Which of 12 crystals that contain hafnium has a formation energy of -1.6724 eV/atom, within 0.1000 eV/atom? To find out, the formation energy is calculated with revPBE in SIESTA for one candidate at a time. Values of the mean nearest-neighbour distance, known from earlier calculations, are available for all candidates and are gathered below.

```
candidate          mean nearest-neighbour distance (Å)
HfCo3B2 (P6/mmm)                                2.2012
HfTiO4 (P-4m2)                                  1.9906
BaCaHf2O6 (Amm2)                                2.1751
Zr3HfO8 (R-3m)                                  2.2228
HfTiSi2Ge2 (F222)                               2.6706
ZrHfTaN3 (P2_1/m)                               2.2385
HfTiSi2Ge2 (P2)                                 2.6378
ZrHfRuN3 (P2_1/m)                               2.1899
Hf3NbO8 (I-42m)                                 2.0510
HfNbN2 (P-6m2)                                  2.2471
ZrHfN2 (P4/mmm)                                 2.2967
HfWO4 (Cmmm)                                    2.0536
```

Previous results for crystals that contain hafnium indicate that a larger mean nearest-neighbour distance mostly comes with a higher formation energy. Candidates are chosen with this in mind.

The search starts with Hf3NbO8. Its formation energy is -3.1373 eV/atom. The result lies below the target. The next candidate therefore has a larger mean nearest-neighbour distance, namely ZrHfN2 at 2.2967 Å, and gives -1.7996 eV/atom. Below the target as it is, this result calls for a crystal with a larger mean nearest-neighbour distance. The choice falls on HfTiSi2Ge2 (P2), with 2.6378 Å, which gives -0.4194 eV/atom. No further candidate remains whose mean nearest-neighbour distance lies between 2.2967 Å and 2.6378 Å, the range in which the results so far and the rule of the search locate a crystal with -1.6724 eV/atom. The best approach to it was made by ZrHfN2, at -1.7996 eV/atom, and the search is concluded.